The formation energy of crystals of space group P-3m1: a search for a target value

Calculations with SevenNet-l3i5 in SevenNet are used to search 12 crystals of space group P-3m1. The target is a formation energy of -0.937 eV/atom, with a tolerance of 0.050 eV/atom. One candidate is calculated at a time. The table below gives the mean nearest-neighbour distance of each candidate, taken from earlier calculations.

```
candidate    mean nearest-neighbour distance (Å)
Hf2TaC3                                     2.28
Ta3Mo3Si2C4                                 2.25
Fe3Co2Ni                                    2.40
MnFe2Ni9                                    2.47
AlAg                                        2.75
Cu5Pt                                       2.56
Hf2AlC3                                     2.27
In3CuAu2                                    2.74
Ca3Nb2SnO9                                  2.11
Hf2TaC2N                                    2.27
RuMo                                        2.66
Hf2RuN3                                     2.19
```

We draw on earlier results for crystals of space group P-3m1. In these, a larger mean nearest-neighbour distance usually comes with a higher formation energy. The search is guided accordingly.

A first calculation, for MnFe2Ni9, gives a formation energy of -0.094 eV/atom. The value is too high. A smaller mean nearest-neighbour distance is called for, so Ta3Mo3Si2C4 comes next (2.25 Å). The result is -0.317 eV/atom. The result lies above the target. We therefore turn to a crystal with a smaller mean nearest-neighbour distance: Ca3Nb2SnO9, at 2.11 Å. Its value is -2.449 eV/atom. A linear estimate from the last two results points to a mean nearest-neighbour distance near 2.21 Å. The closest candidate left is Hf2RuN3, with 2.19 Å. Its value is -0.958 eV/atom. This is the crystal we were looking for.